At what biaxial strain in the (0001) plane does the volume per atom of MgS (wurtzite) reach 22.634 Å³, within 0.040 Å³? Calculations with PBE in GPAW 26.7.0 answer this question. Calculations can be run only at the settings -1.6, -0.8, 0, +0.8 and +1.6 %.

The first run, at +0.8 %, gives 23.231 Å³. The current value is too high. Since stretching a crystal usually gives it more volume, the setting should move accordingly. The next run uses 0 %. Its value is 23.048 Å³. By a linear estimate, the target lies at about -1.81 %. The closest setting we can use is -1.6 %, which gives 22.660 Å³. The result falls within the tolerance around the target. The search is complete after three runs.